Which of 10 crystals of space group P3m1 reaches a mean nearest-neighbour distance of 2.11 Å, within 0.02 Å? MS2 calculations in VASP 6.6.1 test one candidate at a time. Already known for all candidates is the mean atomic mass:

```
candidate   mean atomic mass (u)
AlGaSbAs                    73.3
HgPb5Te3S3                 143.0
ZrWMo4N6                    61.9
HfTaWN3                     97.6
SiGe                        50.4
Ti2MoCN2                    38.6
LaYO3                       55.2
YScO3                       36.4
MgGeN2                      31.2
Al2BSb2As                   63.9
```

Earlier results for crystals of space group P3m1 show that a higher mean atomic mass mostly goes with a larger mean nearest-neighbour distance, which guides the choice.

The search starts with ZrWMo4N6, which gives 2.17 Å. This is too high. The next candidate should have a lower mean atomic mass. LaYO3, at 55.2 u, gives 2.32 Å. Against the rule of thumb, LaYO3 lands further from the target. The mean atomic mass alone does not decide the result, and the search continues. To come down, the next choice is MgGeN2, whose mean atomic mass of 31.2 u is lower. It gives 1.89 Å. The linear estimate from the last two results is a mean atomic mass of about 43.5 u. The closest remaining candidate is Ti2MoCN2, at 38.6 u: 2.11 Å. That matches the target of 2.11 Å, so this is the crystal sought, found after four runs.